# Selection from films with (100) faces that contain germanium by work function

To identify which of 14 films with (100) faces that contain germanium has a work function of 4.866 eV, within 0.050 eV, candidates are calculated singly with PBEsol in the unnamed code.

The table lists the mean nearest-neighbour distance of the candidates, as obtained in earlier calculations.

| candidate | crystal structure | film | mean nearest-neighbour distance (Å) |
|---|---|---|---|
| WGeSn(100) | C2/m | 17.3 Å | 2.728 |
| Co3Ru3Si3Ge2Pb(100) | – | 14 Å, Pb at the surface | 2.347 |
| HfGeTe(100) | P4/nmm | 9.6 Å | 2.803 |
| NiGe(100) | Pnma | 10.6 Å | 2.341 |
| HfTiSi3Ge(100) | C2 | 8.6 Å | 2.560 |
| Sc5GeTe4(100) | I4/m | 4.6 Å | 2.753 |
| NiPtSiGe(100) | Pmn2_1 | 7.0 Å | 2.326 |
| Co3PdRu3Si3Ge2(100) | – | 14 Å, Pd at the surface | 2.338 |
| HfCo4Ge6(100) | I-42m | 9.2 Å | 2.326 |
| CoIrSiGe(100) | P2_1 | 18.4 Å | 2.334 |
| WGe2(100) | I4/mmm | 14.9 Å | 2.647 |
| TiVGe2(100) | Imm2 | 9.5 Å | 2.531 |
| BaPdSiGe2(100) | I4mm | 9.0 Å | 2.650 |
| BaCo2Ge2(100) | I4/mmm | 7.9 Å | 2.479 |

The choice of candidates follows a trend seen in earlier results for films with (100) faces that contain germanium, where a larger mean nearest-neighbour distance mostly goes with a smaller work function.

The first candidate is BaCo2Ge2(100), with a calculated work function of 3.136 eV. Too low. Moving to a smaller mean nearest-neighbour distance, the next candidate is NiPtSiGe(100) (2.326 Å), with a result of 4.840 eV. This lies inside the tolerance, which identifies this crystal as the one sought.